# A target minimum direct gap among crystals that contain selenium

The aim is to find, among 11 crystals that contain selenium, a crystal whose minimum direct gap comes to 2.082 eV within 0.090 eV. The minimum direct gap of one candidate at a time is calculated with HSE06 in VASP 6.6.1. Structural relaxation was done in a separate, earlier step with PBEsol, and the values here were computed on the resulting structures.

The known mean atomic masses of the candidates are given in the table that follows.

```
candidate     structure  mean atomic mass (u)
SnSeS            I4_1md                  76.6
CaScBiTe2Se2       P2/m                 101.0
TiPbSeO2           P4mm                  73.2
ZnPb2SeS2         I-4m2                 103.8
Pb3TeSe2         P2_1/m                 151.2
Cd6TeSe4S          P3m1                  95.8
Mg2SeSO8           Amm2                  24.0
ZnCdSe2             R3m                  83.9
Zn3BeSeS3           R3m                  47.5
ZnHgSe2           P-4m2                 106.0
MgCd3SeS3          P3m1                  67.1
```

In earlier results for crystals that contain selenium, a smaller minimum direct gap mostly appears together with a higher mean atomic mass, and the search used this relation to decide which candidates to calculate.

For Mg2SeSO8, the first crystal tried, the result is 5.747 eV. Since the value lies above the target, the search moves to a higher mean atomic mass and takes ZnHgSe2 (106.0 u), which yields 0.887 eV. A linear estimate from the last two results suggests a mean atomic mass of about 85.8 u. Among the crystals not yet calculated, ZnCdSe2 is the closest, at 83.9 u, and its result is 1.776 eV. According to a linear estimate based on the last two results, a mean atomic mass of about 76.3 u should meet the target. Of the remaining candidates, SnSeS lies closest at 76.6 u, and the calculation returns 1.391 eV. With SnSeS, the result moved the wrong way despite the rule of thumb, so other factors besides the mean atomic mass play a part. The search is continued. Since the value lies below the target, the search moves to a lower mean atomic mass and takes MgCd3SeS3 (67.1 u), which yields 2.105 eV. That result matches the target of 2.082 eV, so this crystal is the one that was sought.